### A target band gap among crystals of three elements

Using G0W0@PBEsol in VASP 6.6.1, we calculate the band gap of 11 crystals of three elements one at a time until one comes to 7.1 eV, within 0.2 eV. All structures used here had first been relaxed with PBEsol.

For every candidate we already know the mean atomic mass, given in the following table.

| candidate | structure | mean atomic mass (u) |
|---|---|---|
| SrMg3O4 | Pm-3m | 28.1 |
| TaBO4 | I4_1/amd | 42.6 |
| Al2SbP | R3m | 51.7 |
| Ga2AsP | P-4m2 | 61.3 |
| HfTi3O8 | I-42m | 37.5 |
| Ga2AsP | R3m | 61.3 |
| GaAlAs2 | P-4m2 | 61.6 |
| Zr3HfO8 | P-42m | 48.3 |
| LaAlO3 | I4/mcm | 42.8 |
| ZrSiO4 | F-43m | 30.6 |
| Si2N2O | Cmc2_1 | 20.0 |

Earlier results for crystals of three elements show that those with a higher mean atomic mass mostly have a smaller band gap, and we use this to guide the choice. Starting with LaAlO3, we get 5.0 eV. To bring the result up, we choose ZrSiO4, whose mean atomic mass is lower at 30.6 u. The calculation gives 7.2 eV. With this result inside the tolerance, the search has found its crystal after two runs.